### Among crystals of space group Ima2, one crystal with the wanted bulk modulus

Which of 8 crystals of space group Ima2 has a bulk modulus of 113.6 GPa, within 7.0 GPa? The bulk modulus is calculated with PET-MAD-S 1.6 in UPET 0.3.1, one candidate at a time. Previous calculations have established the mean nearest-neighbour distance of all the candidates, which are summarised in the table below.

| candidate | mean nearest-neighbour distance (Å) |
|---|---|
| W5Si2Ge | 2.5189 |
| AlIn3SbAsP2 | 2.5122 |
| GaBP2 | 2.0833 |
| B2PN | 1.7015 |
| GaInSb2 | 2.7066 |
| Al2AsP | 2.3984 |
| CdCuGe | 2.6267 |
| AlGa2InSb4 | 2.6919 |

Among crystals of space group Ima2, previous calculations indicate that a larger mean nearest-neighbour distance usually goes with a lower bulk modulus. This trend informs which candidate to examine next.

The first candidate is AlGa2InSb4, whose bulk modulus comes out as 46.5 GPa. Since the value is too low, the next candidate should have a smaller mean nearest-neighbour distance. Al2AsP, with 2.3984 Å, gives 72.7 GPa. Too low, then. Moving to a smaller mean nearest-neighbour distance leads to GaBP2 (2.0833 Å), for which the calculation returns 113.6 GPa. This is the crystal the search was meant to find, and it took three runs to reach it.